Picking a crystal from crystals of space group R3 that contain germanium by its density

Among 9 crystals of space group R3 that contain germanium, we look for one with a density of 8.80 g/cm³, to within 0.20 g/cm³. Calculations use PET-MAD-S 1.6+D3(BJ) in UPET, one candidate per run.

The mean atomic masses of all candidates are available beforehand and listed here:

| candidate | mean atomic mass (u) |
|---|---|
| Ru4SiGe3 | 81.28 |
| Ru4Ge3Sn | 92.61 |
| Ru4Si3Ge | 70.15 |
| Al2CdGeO6 | 33.50 |
| Ru4Ge3C | 79.27 |
| Ru4Ge3Pb | 103.67 |
| Zn2GeSnS6 | 51.45 |
| ZnGeBr6 | 77.18 |
| Si3Ge3N8 | 29.59 |

Earlier results for crystals of space group R3 that contain germanium point to a trend. A higher mean atomic mass mostly comes with a higher density, so we pick candidates accordingly.

The calculation for Ru4SiGe3, our first candidate, gives a density of 9.75 g/cm³. The last value is too high. A lower mean atomic mass points to Ru4Si3Ge, at 70.15 u, which gives 8.85 g/cm³. After two runs, Ru4Si3Ge turns out to meet the target, with a value of 8.85 g/cm³.